The problem is to find the share of Ni replaced by Pt at which the lattice parameter a of YFeNi4 (P-6m2) reaches 5.08 Å, within 0.01 Å. Calculations with SevenNet-0 in SevenNet are used to answer it. Only the settings 0, 25, 50, 75 and 100 % may be used for runs. Intermediate values are not accessible.

The first run, at 75 %, gives 5.33 Å. Because the value is too high and its dependence on the setting is not yet known, a second run follows at 50 %. It gives 5.10 Å. The change was in the right sense but too small. The next run is therefore made further on, at 25 %, and gives 5.05 Å. The search ends without a suitable setting. The results for 25 % and 50 %, which are adjacent settings, lie on either side of 5.08 Å, yet neither is within the tolerance. Of the two, 50 % comes closest, giving 5.10 Å. Interpolating linearly between them, one would reach the target at about 40 %.